We are looking among 10 crystals that contain potassium for one with a c-axis lattice thermal conductivity at 300 K of 1.11 W/(m K), give or take 0.10 W/(m K). Candidates are calculated one by one with PBEsol in VASP.

We already have the Debye temperature of every candidate from earlier calculations. The table sums it up.

| candidate | structure | elastic Debye temperature (K) |
|---|---|---|
| KLiS | P4/nmm | 365.13 |
| KMgP | P4/nmm | 361.22 |
| KLaTe2 | R-3m | 177.30 |
| KLiSe | P4/nmm | 271.34 |
| KYO2 | R-3m | 471.77 |
| KYTe2 | R-3m | 202.00 |
| KLiCdTe2 | I-4m2 | 144.33 |
| K6SeS2 | I4/mmm | 221.49 |
| KInSe2 | I4/mcm | 187.15 |
| K4ZnAs2 | R-3m | 180.77 |

Earlier work on crystals that contain potassium gives a useful rule of thumb: higher Debye temperature, mostly higher c-axis lattice thermal conductivity at 300 K. That is what steers the next pick. The first candidate is KInSe2, and its c-axis lattice thermal conductivity at 300 K comes out at 3.50 W/(m K). That is too high, so we move to a crystal with a lower Debye temperature: KLiCdTe2, at 144.33 K. It gives 0.51 W/(m K). A linear estimate from the last two points lands at about 152.92 K for Debye temperature. The closest remaining candidate is KLaTe2 (177.30 K), which gives 1.35 W/(m K). That wraps up the search. Going by the results so far and the rule we used to guide it, the crystal we want should have a Debye temperature between 144.33 K and 177.30 K, but none of the untried candidates falls in that range. The closest result was KLaTe2's, at 1.35 W/(m K).